# Screening crystals that contain niobium for a desired density

Among 15 crystals that contain niobium, a crystal is sought whose density is 9.1 g/cm³, within 0.3 g/cm³. Each candidate is calculated in turn with r2SCAN, using VASP.

The mean atomic mass is already known for each candidate and is listed below.

| candidate | mean atomic mass (u) |
|---|---|
| HfNb7N8 (Cmmm) | 58.81 |
| HfTa4NbC6 (P3m1) | 88.94 |
| TaNb4N5 (C2/m) | 62.26 |
| Nb2SnPb3O9 (Cm) | 71.34 |
| Ta2Nb2AsP3 (Cm) | 89.44 |
| ZrNbRu2Si2 (Pm) | 73.74 |
| TaNb3C2N2 (Pm) | 63.96 |
| Ta3NbC2 (P3m1) | 109.96 |
| TaNb3O8 (Pmmm) | 48.97 |
| Ta3NbW2C6 (P-62m) | 89.63 |
| TaNb2CN2 (P-6m2) | 67.80 |
| SrNbO3 (R-3c) | 45.70 |
| NbC (rock salt) | 52.46 |
| NbCuBr2F (P2/m) | 67.05 |
| NbMoN2 (P3m1) | 54.22 |

The choice is guided by earlier results for crystals that contain niobium: in these, a higher mean atomic mass mostly accompanies a higher density.

1. For the first candidate, NbMoN2, the density is found to be 8.6 g/cm³.
2. As the value is below the target, HfNb7N8 is tried next, having a higher mean atomic mass (58.81 u). It yields 9.0 g/cm³.

This matches the target of 9.1 g/cm³ within the tolerance, so the search is complete.